Finding the strain along [100] under uniaxial stress that gives ZrTiN2 (C2/m) the wanted density

At which strain along [100] under uniaxial stress does the density of ZrTiN2 (C2/m) reach 6.445 g/cm³, within 0.006 g/cm³? To answer this, we ran PET-OMat-S calculations in UPET. The available runs cover -4.5, -3, -1.5 and 0 %, and nothing in between or beyond.

The search begins at 0 %, with a result of 6.318 g/cm³. So far the result is too low. We know that stretching a crystal usually lowers its density, so the search moves to −3 %. That run gives 6.399 g/cm³. Going by a straight line through the last two runs, the target should be at about −4.7 %. Running at the nearest setting, −4.5 %, gives 6.444 g/cm³. This lands within the tolerance around the target of 6.445 g/cm³, so no further runs are needed.